We look for the biaxial strain in the (100) plane at which Si3GeO8 (C2/m) has a mean nearest-neighbour distance of 1.7949 Å. A deviation of up to 0.0010 Å is accepted. The calculations use PBE in SIESTA 5.4.2. The only settings that can be computed are -0.5, 0, +0.5 and +1 %.

The first run is at 0 %. It gives 1.7971 Å. The current value is too high. From physics, stretching a crystal usually moves its atoms apart. The search therefore moves to -0.5 %. This run gives 1.7921 Å. The settings -0.5 % and 0 % are neighbours. The target of 1.7949 Å lies between their results. Neither result is within the tolerance. The closer one comes from 0 %, with 1.7971 Å. A straight line between the two results reaches the target at about -0.22 %.